This search looks for the strain along [1-100] under uniaxial stress at which Co3RuSi4 (R3) has a volume per atom of 11.101 Å³, within 0.010 Å³. Each run uses PBEsol in VASP. Runs are available only at -4.5, -3, -1.5 and 0 %.

The search starts at 0 %. The result is 11.235 Å³. The last result was too high. The next setting was chosen on the side indicated by a known effect. That effect is that stretching a crystal usually gives it more volume. With −1.5 %, the value is 11.164 Å³. A straight line through the last two runs reaches the target at about −2.8 %. The nearest available setting is −3 %. It gives 11.096 Å³. No further runs are needed. The tolerance is met.